Calculations with PET-OMat-S, carried out in UPET, are used to find the pressure at which ZnCdO2 (P4/mmm) has a volume per atom of 11.3 Å³, to within 0.1 Å³. At settings other than 0, 3, 6 and 12 GPa, no runs could be done.

The search begins at 0 GPa, where the result is 12.2 Å³. The current result is too high, and pressure lowers the volume per atom. This fixes the side on which the next setting is chosen. At 6 GPa the calculation gives 11.7 Å³. A linear estimate from the last two results places the target near 10.8 GPa. The run is made at 12 GPa, the closest available setting, and yields 11.3 Å³. With this value the tolerance is met, and the search is complete.